Which biaxial strain in the (0001) plane brings the band gap of Si3Ge3N8 (R3) to 4.3 eV within 0.1 eV? GLLB-SC runs in GPAW 26.7.0 decide it. Before these runs, each structure was relaxed with PBE. Settings other than 0, +0.75, +1.5 and +2.25 % cannot be run.

Start at 0 %, giving 4.5 eV. With the first run at an end of the range and its value too high, only one direction is left. Running +1.5 % gives 4.0 eV. A straight line through the last two results points to about +0.60 %. +0.75 % is the nearest setting and gives 4.3 eV. The target of 4.3 eV is met within tolerance, so the search stops here.